Using PET-OMAD-S in UPET 0.3.1, I went through 15 crystals that contain silicon one at a time to find one with a transverse speed of sound of 3.49 km/s, allowing 0.09 km/s.

Each candidate's mean atomic mass was known in advance and is given here.

| candidate | structure | mean atomic mass (u) |
|---|---|---|
| ZrTiWSi6 | P2 | 54.6 |
| Cd2SiSnAs4 | Ama2 | 83.9 |
| Si7Ge | P3m1 | 33.7 |
| LaMg4Si3 | P4/mmm | 40.0 |
| LuPd2Si2 | I4/mmm | 88.8 |
| Hf2TaNbSi4 | Pmmm | 92.9 |
| Ba3Si2 | P4_32_12 | 93.6 |
| Ta6AlSiC4 | P-6m2 | 99.1 |
| Si13Ge | R3 | 31.3 |
| Ti2Ru3MoSi3 | Amm2 | 64.3 |
| Si3Ge5 | P-43m | 55.9 |
| Si5Ge4C | R3m | 44.3 |
| GaAuSiSe4 | I-4 | 87.2 |
| VCoSi | half-Heusler | 46.0 |
| Si5Ge3 | P-4m2 | 44.8 |

Among crystals that contain silicon, earlier results showed mean atomic mass and transverse speed of sound mostly moving in opposite directions: a higher mean atomic mass usually meant a lower transverse speed of sound. This guided the choice.

My first pick was LuPd2Si2, with a result of 2.16 km/s. Too low, so I moved to a lower mean atomic mass and tried ZrTiWSi6, whose mean atomic mass is 54.6 u. The result was 4.16 km/s. The last two points, on a straight line, pointed to a mean atomic mass of about 66.1 u. Among the remaining crystals, Ti2Ru3MoSi3 with 64.3 u was closest. It gave 3.45 km/s. The result was within the tolerance, so the search among the crystals ended here after three runs.